The task was to find the biaxial strain in the (100) plane at which the volume per atom of GaInBiAs (Pmm2) reached 29.89 Å³, within 0.09 Å³. This was determined with PET-MAD-S 1.6 calculations in UPET. No runs could be made outside the settings -2.4, -1.2, 0, +1.2 and +2.4 %.

The first run, at -1.2 %, gave 29.69 Å³.

The last result was too low. The next setting, 0 %, was chosen on the side indicated by the fact that stretching a crystal usually gives it more volume. It gave 30.13 Å³. The search was closed with no setting inside the tolerance. Results for -1.2 % and 0 %, which were neighbours in the available set, lay on either side of 29.89 Å³. -1.2 % gave the closer value, 29.69 Å³. A straight-line fit between them reached the target at approximately -0.7 %.